**Finding the biaxial strain in the (10-10) plane at which Al5GaN6 (P31m) reaches a target minimum direct gap**

The task is to tune the biaxial strain in the (10-10) plane for Al5GaN6 (P31m) until its minimum direct gap is 5.93 eV, give or take 0.02 eV. Each run is a PBE0@PBE calculation in GPAW. These calculations start from structures relaxed with LDA. The available settings are -1, 0, +1 and +2 %. No other values can be run.

We start at +1 %. The result is 5.87 eV. This is too low. One run does not show which way to go. So a second run is made at +2 %. It gives 5.66 eV.

The last step went the wrong way. So the next run is on the other side, at -1 %. It gives 6.06 eV. Draw a straight line through the last two points. It hits the target near 0.0 %. The next run is at 0 % and gives 5.97 eV. No setting meets the target. 0 % and +1 % are neighbours, and 5.93 eV lies between their results. Neither result is within the tolerance. The closest is 0 %, with 5.97 eV. A straight line between the two results reaches 5.93 eV at about +0.4 %.

The table sums up the runs. The rows follow the order of calculation.

<table>
<tr><th>strain (%)</th><th>minimum direct gap (eV)</th></tr>
<tr><td>1</td><td>5.87</td></tr>
<tr><td>2</td><td>5.66</td></tr>
<tr><td>-1</td><td>6.06</td></tr>
<tr><td>0</td><td>5.97</td></tr>
</table>